At what biaxial strain in the (100) plane does the density of WP2 (Cmc2_1) come to 8.996 g/cm³, within a tolerance of 0.005 g/cm³? This is settled by calculations at the CHGNet 0.3.0 level in the chgnet package. Calculations are, however, available only at -1, -0.5, 0, +0.5 and +1 %, so the answer must be drawn from these settings alone.

The calculation at 0 % returns 9.032 g/cm³.

+0.5 % is the setting taken next. The reasoning is straightforward: the value is at present too high, and stretching a crystal usually lowers its density. At +0.5 % the calculation gives 9.007 g/cm³.

Continuing in the same direction to +1 %, one obtains 8.982 g/cm³.

Although the target of 8.996 g/cm³ is bracketed by the results for +0.5 % and +1 %, two neighbouring settings, it is not matched within the tolerance by either. The best available is +0.5 %, at 9.007 g/cm³. A linear estimate places the target at about +0.72 %.